At which share of Cd replaced by Mg does the band gap of ZnCd2S3 (I-4m2) reach 1.78 eV, within 0.08 eV? This is answered by calculations with PBEsol in VASP 6.6.1. For this question, the available settings are 0, 25, 50, 75 and 100 % only.

We begin at 25 %, which yields 1.59 eV. The result falls short of the target, but from one run alone the direction of change is unknown. A second run at 50 % gives 2.01 eV. The search ends without a match. Between the neighbouring settings 25 % and 50 % the result passes the target of 1.78 eV, yet both results lie outside the tolerance. 25 % comes closest, at 1.59 eV. Linear interpolation puts the target at about 36 %.